We have 10 crystals that contain nitrogen and want one with a transverse speed of sound of 4.27 km/s, allowing 0.10 km/s. Calculations with PET-MAD-S 1.6 in UPET 0.3.1 are made for one candidate at a time. The volume per atom of each candidate is known from earlier calculations and is listed below.

| candidate | structure | volume per atom (Å³) |
|---|---|---|
| Ta2Nb5VN8 | P3m1 | 12.72 |
| Th2BrN2Cl | P2_1/m | 20.59 |
| WMoSiN | Pmm2 | 12.76 |
| ScTiN2 | Pmmn | 10.36 |
| AlInSbN | P3m1 | 21.57 |
| Sc5AlN6 | P31m | 12.79 |
| Sc2Al2InN5 | R-3m | 10.31 |
| TiTa2CN2 | P-6m2 | 10.60 |
| Nb3N2 | R-3m | 12.57 |
| Y5Al2N7 | R-3m | 12.85 |

Among crystals that contain nitrogen, a larger volume per atom has mostly gone together with a lower transverse speed of sound in earlier results, and this guides our choice.

1. The search opens with Sc2Al2InN5. Its transverse speed of sound is 5.35 km/s.
2. Too high, then, and so the next candidate should have a larger volume per atom. We take Sc5AlN6 (12.79 Å³) and find 4.42 km/s.
3. A straight line through the last two results puts the target at a volume per atom of about 13.19 Å³. Among the crystals left, Y5Al2N7 comes nearest, with 12.85 Å³, and it gives 4.20 km/s.

The result for Y5Al2N7, 4.20 km/s, meets the target. Three runs were needed in all.